One of 11 crystals of space group Pm-3m is wanted whose Young's modulus is 121 GPa within 6 GPa. The Young's modulus comes from MACE-MPA-0 runs in MACE 0.3.16, one crystal per run.

Table: mean nearest-neighbour distance of each candidate, from earlier calculations.

```
candidate  mean nearest-neighbour distance (Å)
GaIn3As4                                  2.82
Ba3EuO4                                   2.75
Nb4CN3                                    2.23
Zn3PbTe4                                  3.02
CdNi3C                                    2.09
ScSn3N4                                   2.41
Nb15Ga                                    2.85
La3ScN                                    2.80
Ba3GeTe4                                  3.44
Na4Cl3F                                   2.78
Sc4C3N                                    2.33
```

Guide for the choice: in earlier results for crystals of space group Pm-3m, the Young's modulus was mostly lower where the mean nearest-neighbour distance was larger. Starting with Sc4C3N, the Young's modulus comes out at 198 GPa. Too high, so next comes a crystal with a larger mean nearest-neighbour distance: Na4Cl3F, at 2.78 Å. It gives 38 GPa. Linear estimate: mean nearest-neighbour distance ≈ 2.55 Å. Closest remaining candidate: ScSn3N4, at 2.41 Å. Result: 119 GPa. This crystal is the one sought, and the search ends here.